Target minimum direct gap for CdTe (wurtzite): a search over biaxial strain in the (10-10) plane

I search for the biaxial strain in the (10-10) plane that brings the minimum direct gap of CdTe (wurtzite) to 0.99 eV ± 0.01 eV, calculating with SCAN in GPAW. Before these calculations, all structures were relaxed with PBEsol. The settings I can compute are limited to 0, +1, +2 and +3 %.

Run one, at 0 %: 1.08 eV.

My first run used the setting at one end of the range, and its result came out too high. That leaves only settings on one side, so I ran +1 % next, which gives 0.99 eV.

That is within the tolerance, so the search ends here.